The search covers 11 crystals of space group P4/mmm, looking for a maximum zone-centre phonon frequency without LO shift of 150.31 cm⁻¹ give or take 20.00 cm⁻¹. Each candidate is calculated in turn, with PET-OMAD-S in UPET. From earlier calculations, the candidates have the following values of mean nearest-neighbour distance.

```
candidate  mean nearest-neighbour distance (Å)
CaCuO2                                    2.05
TiTa4Ru5                                  2.69
Sr2CuCBr                                  2.50
TiTaAl5Mo                                 2.73
Sr6TeCN2                                  2.70
CaSnBi2                                   3.41
SrCaW2S6                                  2.53
Ag4BN2Cl                                  1.99
TiTa2Ru3                                  2.68
ZnPt                                      2.65
Y6AlPbC2                                  2.62
```

Earlier results for crystals of space group P4/mmm show that those with a larger mean nearest-neighbour distance mostly have a lower maximum zone-centre phonon frequency without LO shift. This guides the choice here, though the rule is drawn from crystals of space group P4/mmm only.

1. For ZnPt, the first candidate, the maximum zone-centre phonon frequency without LO shift is 201.27 cm⁻¹.
2. That is too high, so next comes a crystal with a larger mean nearest-neighbour distance: Sr6TeCN2, at 2.70 Å. It gives 482.40 cm⁻¹.
3. This breaks the rule of thumb, as Sr6TeCN2 lies further from the target. Mean nearest-neighbour distance is not everything, so the search carries on. Since the value is too high, TiTaAl5Mo is chosen for its larger mean nearest-neighbour distance of 2.73 Å. Its result is 334.24 cm⁻¹.
4. Since the value is too high, CaSnBi2 is chosen for its larger mean nearest-neighbour distance of 3.41 Å. Its result is 151.85 cm⁻¹.

That result meets the target of 150.31 cm⁻¹, and the search stops after four runs.